Among 11 crystals of two elements, which one reaches a minimum direct gap of 0.89 eV, within 0.10 eV? Candidates are calculated one by one with MS2 in VASP. The crystal structures had been relaxed with r2SCAN before these calculations. For all candidates, the mean atomic mass is known beforehand:

<table>
<tr><th>candidate</th><th>mean atomic mass (u)</th></tr>
<tr><td>Al4Br7 (R-3m)</td><td>60.66</td></tr>
<tr><td>Na2Se (antifluorite)</td><td>41.65</td></tr>
<tr><td>Sr2Ge (Pnma)</td><td>82.62</td></tr>
<tr><td>SiSn (wurtzite)</td><td>73.40</td></tr>
<tr><td>Ta2O5 (Cmmm)</td><td>63.13</td></tr>
<tr><td>In4Br7 (R-3m)</td><td>92.60</td></tr>
<tr><td>NaSb (P2_1/c)</td><td>72.38</td></tr>
<tr><td>RbCl (rock salt)</td><td>60.46</td></tr>
<tr><td>Si7Sn (R3m)</td><td>39.41</td></tr>
<tr><td>MgO (wurtzite)</td><td>20.15</td></tr>
<tr><td>ZrO2 (P4_2/mnm)</td><td>41.07</td></tr>
</table>

To pick the next candidate, it helps that earlier results for crystals of two elements show the minimum direct gap mostly falling as the mean atomic mass rises: a higher mean atomic mass tends to mean a smaller minimum direct gap.

1. The first candidate is Al4Br7, and its minimum direct gap comes out as 2.85 eV.
2. With the last result too high, Sr2Ge follows (mean atomic mass 82.62 u, which is higher), and it gives 0.55 eV.
3. Based on a straight line through the previous two results, a mean atomic mass of about 79.37 u should do it. That makes SiSn (73.40 u) the best choice left, and it gives 0.64 eV.
4. With the last result too low, NaSb follows (mean atomic mass 72.38 u, which is lower), and it gives 0.82 eV.

Done: NaSb gives 0.82 eV, close enough to 0.89 eV, after four runs.